Which of 10 crystals of space group P3m1 reaches a mean nearest-neighbour distance of 2.63 Å, within 0.02 Å? To answer this, I computed the mean nearest-neighbour distance of one candidate at a time with SevenNet-0 in SevenNet. The table below gives the known mean atomic mass of every candidate.

```
candidate	mean atomic mass (u)
Al3Ga2In3N8	42
ScAlN2	25
MgZn3Se2S2	55
Al3Sb2P	59
Zn5CuO6	41
Si7Ge3Sn2	54
Mg2ZnCd3Se2S4	61
MgSnO2	44
Ga3Bi2As	117
TaVN2	65
```

For crystals of space group P3m1, previous results indicate that the mean nearest-neighbour distance is mostly larger when the mean atomic mass is higher. This guided my selection.

The search opened with Mg2ZnCd3Se2S4, which yielded 2.50 Å. That is too low. Moving to a higher mean atomic mass, I calculated TaVN2, whose mean atomic mass is 65 u, and found 2.01 Å. The result for TaVN2 moved away from the target, contrary to the rule of thumb, so the mean atomic mass is evidently not all that matters. I continued the search nonetheless. With the result too low, I selected Ga3Bi2As, which has a higher mean atomic mass of 117 u. It yielded 2.62 Å. The crystal thus meets the criterion, and the search was complete after three runs.